Which of 12 films that contain gallium has an ionisation energy of 4.65 eV, within 0.04 eV? We calculated the ionisation energy for one candidate at a time with PBE in VASP 6.6.1. The mean nearest-neighbour distance of each candidate is already known from earlier calculations:

```
candidate,crystal structure,film,mean nearest-neighbour distance (Å)
GaP(110),zinc blende,3.9 Å,2.305
AlGa4Sb5(100),Imm2,6.6 Å,2.687
GaAs(110),zinc blende,6.1 Å,2.479
Ga5Sb2As2P(100),Imm2,8.3 Å,2.476
Al2GaInN4(100),I-4,11.5 Å,1.897
Ga5As4P(11-20),R3m,6.0 Å,2.444
GaN(10-10),–,"11 Å, Ga at the surface",1.911
AlGaO3(11-20),R-3,4.9 Å,1.846
Ga2AsN(11-20),P3m1,5.4 Å,2.058
AlGaInP3(11-20),P3m1,8.0 Å,2.387
CaGa2Sb2(11-20),R-3m,8.7 Å,2.708
Al3GaSb3As(11-20),R3m,4.3 Å,2.563
```

Going by earlier results for films that contain gallium, candidates with a larger mean nearest-neighbour distance should mostly have a lower ionisation energy, so the choice is made on that basis. The first candidate is Al2GaInN4(100), with an ionisation energy of 4.75 eV. Above the target, hence a larger mean nearest-neighbour distance: Ga2AsN(11-20), with 2.058 Å, gives 5.05 eV. Ga2AsN(11-20) does not follow the rule of thumb: its result lies further from the target, so the mean nearest-neighbour distance alone is not enough. We continued. Over target, so larger mean nearest-neighbour distance next. Candidate GaP(110), mean nearest-neighbour distance 2.305 Å. Result: 5.60 eV. The result for GaP(110) moved away from the target, against the rule of thumb, so the mean nearest-neighbour distance is not all that counts. The search continues. To bring the value down, we pick a crystal whose mean nearest-neighbour distance is larger: CaGa2Sb2(11-20), at 2.708 Å. The result is 3.92 eV. A straight line through the last two results puts the target at a mean nearest-neighbour distance of about 2.533 Å. Of those left, Al3GaSb3As(11-20) comes nearest (2.563 Å), and it gives 5.16 eV. Linearly, the target should lie at a mean nearest-neighbour distance of about 2.623 Å. The nearest remaining crystal is AlGa4Sb5(100) (2.687 Å), which gives 4.65 eV. So this is the one, and the search is complete after six runs.